Here we search for the biaxial strain in the (100) plane that gives SiSnC2 (P-4m2) a mean nearest-neighbour distance of 1.9563 Å, within 0.0010 Å. Each run is a calculation with LDA in GPAW 26.7.0. We can only run the calculations at the following settings: -1, -0.5, 0, +0.5 and +1 %. Values in between are not available.

For a start, we try 0 %, which gives 1.9686 Å.

The current result is too high. We can use what we know, namely that stretching a crystal usually moves its atoms apart, to pick −1 % as the next setting. It gives 1.9563 Å. This falls within the tolerance, so the search is finished.